Which of 17 crystals that contain zinc has a minimum direct gap of 1.59 eV, within 0.07 eV? We answer this by calculating the minimum direct gap of one candidate after another with WC in GPAW. The mean atomic mass of each candidate is already known and is listed below.

| candidate | structure | mean atomic mass (u) |
|---|---|---|
| ZnO | rock salt | 40.69 |
| ZnS | zinc blende | 48.72 |
| ZnGeP2 | I-42d | 49.99 |
| ZnS | P6_3mc | 48.72 |
| CdZnS2 | P6_3mc | 60.48 |
| Zn2SeS | P-4m2 | 60.45 |
| ZnTe | zinc blende | 96.49 |
| ZnCd2F6 | P-3m1 | 44.91 |
| Mg2ZnCdO4 | P4/mmm | 36.30 |
| ZnCdSe2 | P-4m2 | 83.93 |
| ZnCdHgTe3 | Imm2 | 126.86 |
| ZnSnP2 | I-42d | 61.51 |
| MgZnCdSe3 | P3m1 | 73.17 |
| ZnGaInTe4 | I-4 | 108.62 |
| ZnO | zinc blende | 40.69 |
| ZnAl2S4 | spinel | 35.37 |
| Zn4SeS3 | P3m1 | 54.58 |

For crystals that contain zinc, earlier results indicate that the minimum direct gap is mostly smaller where the mean atomic mass is higher. This trend guides the search.

For ZnSnP2, the first candidate, the minimum direct gap comes out as 0.78 eV. The value is too low. We therefore turn to ZnAl2S4, whose mean atomic mass is lower at 35.37 u, and obtain 2.39 eV. To lower the result, we select CdZnS2, with a higher mean atomic mass of 60.48 u. Its value is 1.25 eV. Drawing a straight line through the last two points gives a mean atomic mass of about 52.99 u for the target. Zn4SeS3, with 54.58 u, is the nearest of those left and gives 1.54 eV. With a result matching 1.59 eV, this crystal is the one sought, identified after four runs.